Finding the pressure that gives PdPtSi2 (Pmn2_1) a target volume per atom

Calculations with r2SCAN in VASP are used to find out at which pressure the volume per atom of PdPtSi2 (Pmn2_1) equals 14.127 Å³, to within 0.040 Å³. Calculations are possible at 0, 3, 6 and 12 GPa. Settings in between these values are not covered.

The search starts at 0 GPa, where the result is 14.948 Å³. The next setting follows from the fact that pressure lowers the volume per atom. Since the value so far is too high, the run is made at 6 GPa, and the result is 14.488 Å³.

A linear estimate from the last two results places the target near 10.7 GPa. The next run is therefore at 12 GPa, the closest setting available, and it gives 14.101 Å³. That is close enough to the target of 14.127 Å³, and the search stops after three runs.